## Selecting a crystal from crystals that contain lead by its minimum direct gap

Which of 13 crystals that contain lead has a minimum direct gap of 2.18 eV, to within 0.10 eV? To answer this, the minimum direct gap is calculated candidate by candidate with rSCAN, using GPAW. The structures used here were not relaxed in the present calculations but had previously been relaxed with r2SCAN. Already available for every candidate is the mean atomic mass, listed in the following table.

| candidate | mean atomic mass (u) |
|---|---|
| NbPb2BiO6 (Amm2) | 81.2 |
| ZrHfPb2O6 (P4mm) | 78.0 |
| CsPbBr3 (cubic perovskite) | 116.0 |
| Pb2TeS (P4/mmm) | 143.5 |
| ZrTiPb2O6 (P4mm) | 64.9 |
| Pb3Te2Se (P-3m1) | 159.3 |
| CaZrHfPbO6 (F-43m) | 61.3 |
| SnPb3Te4 (P4/mmm) | 156.3 |
| ZrTiPb2O6 (Amm2) | 64.9 |
| In2Pb2O5 (Ima2) | 80.4 |
| CsPbI2Br (Pmmm) | 134.8 |
| BaHf2PbO6 (Pmm2) | 79.8 |
| SnPbSeS (R3m) | 109.2 |

The choice of candidate follows a trend seen in earlier results for crystals that contain lead: where the mean atomic mass is higher, the minimum direct gap is mostly smaller.

The calculation for SnPbSeS, the first candidate, yields 0.24 eV. This is too low, so the next candidate should have a lower mean atomic mass. We choose CaZrHfPbO6, whose mean atomic mass is 61.3 u, and obtain 3.70 eV. The straight line through the last two results hits the target near 82.3 u in mean atomic mass. Of the crystals left, NbPb2BiO6 is nearest, with 81.2 u. It comes out at 2.12 eV. The crystal therefore matches the target within the tolerance and is the one the search was looking for.